The question for Ga4SeS3 (P3m1) is at which strain along [1-100] under uniaxial stress its mean nearest-neighbour distance reaches 2.3889 Å, within 0.0008 Å. We answer it with PBE+D3(BJ) calculations in GPAW. The calculations can only be run at the following settings: -2.4, -1.2, 0, +1.2 and +2.4 %.

We start at 0 % and obtain 2.3873 Å. Our current result is too low. We know from physics that stretching a crystal usually moves its atoms apart. This points to +2.4 % as the next setting, and the calculation gives 2.3914 Å.

Drawing a straight line through the last two results, we expect the target near +0.9 %. We run the closest available setting, +1.2 %, and obtain 2.3894 Å. This result is close enough to the target of 2.3889 Å, and the search stops after three runs.

The table below lists every run described above, in the order in which it was made.

| strain (%) | mean nearest-neighbour distance (Å) |
|---|---|
| 0 | 2.3873 |
| 2.4 | 2.3914 |
| 1.2 | 2.3894 |